Locating the pressure at which H9C14I (Pnma) reached the desired lattice parameter c

We sought the pressure at which H9C14I (Pnma) had a lattice parameter c of 4.5943 Å, within 0.0200 Å, and answered the question with r2SCAN+D3(BJ) in the unnamed code. Calculations could be performed at 0, 1.5, 3 and 6 GPa, and at these settings alone.

A first run was made at 0 GPa. It gave 4.8039 Å.

So far the result had been too high. It is known that pressure usually shortens the lattice parameters. The search therefore moved to 3 GPa, and this gave 4.5808 Å.

Since the value was within the tolerance, the search concluded, having required two runs in all.

Interpolated between the runs, the setting for exactly 4.5943 Å came out at about 2.82 GPa.